We wish to determine the biaxial strain in the (001) plane for which W2MoO9 (Cmmm) has a density of 5.418 g/cm³, allowing a tolerance of 0.020 g/cm³. Each trial is a calculation with PET-OMat-S, carried out in UPET. The search is restricted to the settings at which runs can be performed, namely 0, +1.5, +3 and +4.5 %.

The calculation at +3 %, our starting point, gives 5.129 g/cm³. We know from physics that stretching a crystal usually lowers its density. With the present value too low, the appropriate next setting is +1.5 %, and the calculation there gives 5.274 g/cm³.

From a linear estimate based on the last two runs, the target should be reached at about 0.0 %. The run at 0 %, the nearest possible setting, gives 5.426 g/cm³. This value is close enough to 5.418 g/cm³, and the search is complete after three runs.